Our task is to find, among 10 crystals that contain indium, a crystal whose band gap is 1.70 eV, within 0.05 eV. Each candidate is calculated in turn with LDA, using CP2K 2026.2.

For every candidate the mean atomic mass is known beforehand, and we list it below.

```
candidate,structure,mean atomic mass (u)
Ga2In2BiSbP2,P3m1,95.2
Al3InSb4,Amm2,85.4
GaInTe2,P4/mmm,109.9
GaInAsP,Cm,72.6
GaIn7Sb8,P-4m2,115.5
Al5InN6,P3m1,27.8
AlInP2,R3m,50.9
Ga3InAsP3,Cm,61.5
InBN2,Cm,38.4
Ga5InN6,P3m1,45.6
```

Among crystals that contain indium, a higher mean atomic mass has mostly gone together with a smaller band gap in earlier results, and this guides our choice.

First we calculate GaIn7Sb8 and find 0.00 eV. Too low, then, and so the next candidate should have a lower mean atomic mass. We take Al5InN6 (27.8 u) and find 1.67 eV. This value is within the tolerance, so this crystal is the one we wanted.